The question here is at which biaxial strain in the (11-20) plane the volume per atom of AlIn3O6 (R3) reaches 12.04 Å³, within 0.01 Å³. We answer it with MACE-MPA-0 calculations in MACE 0.3.16. Only a fixed set of settings is available for runs, namely 0, +0.5, +1 and +1.5 %.

The first result, at 0 %, is 11.90 Å³. Running +0.5 % next gives 11.97 Å³. The choice of side comes from the fact that stretching a crystal usually gives it more volume, and the value before it was too low.

From a straight line through the last two points, the target should be at roughly +1.00 %. At +1 %, the nearest setting, we get 12.04 Å³. That lands within the tolerance, so we are done after three runs.